Screening crystals that contain magnesium for a target transverse speed of sound

Target: a transverse speed of sound of 1.77 km/s, within 0.10 km/s, among 12 crystals that contain magnesium. Calculations run one candidate at a time, with PET-OMat-S in UPET 0.3.1. The candidates, with mean nearest-neighbour distance as known from earlier calculations:

| candidate | structure | mean nearest-neighbour distance (Å) |
|---|---|---|
| MgCdCo2O4 | Pm | 2.0175 |
| Mg2Zn5CdTe8 | R3m | 2.7102 |
| MgZn3Cd3Se7 | R3m | 2.5458 |
| Mg2SeS | P3m1 | 2.4998 |
| MgCd3Cu2O6 | P31m | 2.0358 |
| MgHfSe3 | R-3 | 2.6632 |
| Ba2Mg3Zr2Co2 | P2/m | 2.8301 |
| Mg5Se2S3 | R3m | 2.4903 |
| Mg2TiGeO6 | R3 | 1.9190 |
| MgZnHg3Te5 | Imm2 | 2.8079 |
| MgZrTlAg | F-43m | 3.0187 |
| MgSiO3 | R3c | 1.8215 |

Earlier results for crystals that contain magnesium show that those with a larger mean nearest-neighbour distance mostly have a lower transverse speed of sound. This guides the choice. A first calculation for Mg2TiGeO6 gives 4.38 km/s. Since the value is too high, Mg2Zn5CdTe8 is tried next for its larger mean nearest-neighbour distance of 2.7102 Å. It gives 1.85 km/s. Found after two runs: this crystal is within the tolerance of the target value.